## AlGa2In3P6 (Pm): shear strain between [010] and [100] required for a given band gap

The shear strain between [010] and [100] at which the band gap of AlGa2In3P6 (Pm) equals 0.928 eV, to within 0.010 eV, is found by calculations in GPAW 26.7.0 with WC+SOC. Before these calculations, the structures were relaxed with r2SCAN. The calculations are restricted to the settings 0, +2.25, +4.5 and +6.75 %.

A first calculation at 0 % returns 1.030 eV. The first run lies at a limit of the range, and its result is too high. Only one direction is left. The run at +4.5 % gives 0.925 eV.

The tolerance is met, so no further run is needed. The interpolated setting for exactly 0.928 eV is about +4.37 %.